Adjusting biaxial strain in the (001) plane to reach a target Drude plasma energy in Cu3Au (Cu3Au type)

Calculations at the PBEsol level in VASP are used here to find at which biaxial strain in the (001) plane the Drude plasma energy of Cu3Au (Cu3Au type) equals 7.32 eV, within 0.01 eV. We can run the calculations at 0, +1.2, +2.4 and +3.6 %, and at no other settings.

Starting at 0 %, the calculation gives 7.29 eV.

Too low at the extreme setting means the remaining settings are all on one side. The next run uses +1.2 % and returns 7.32 eV. That is close enough to 7.32 eV, and the search stops after two runs.